Using PBEsol in VASP 6.6.1, we calculate the formation energy of La3Si2 (P4/mbm) at several values of the share of La replaced by Li until it reaches -0.5475 eV/atom, within 0.0200 eV/atom. Here the available settings are 0, 16.7, 50 and 83.3 %, and results exist for no others.

Starting at 0 %, the result is -0.6569 eV/atom. We started at one end of the available settings, and the value there is too low. Only the settings on the opposite side can help, so the next run uses 16.7 % and yields -0.5352 eV/atom. This is within the tolerance, so the search ends here after two runs. An interpolation between the runs puts exactly -0.5475 eV/atom at roughly 15.0 %.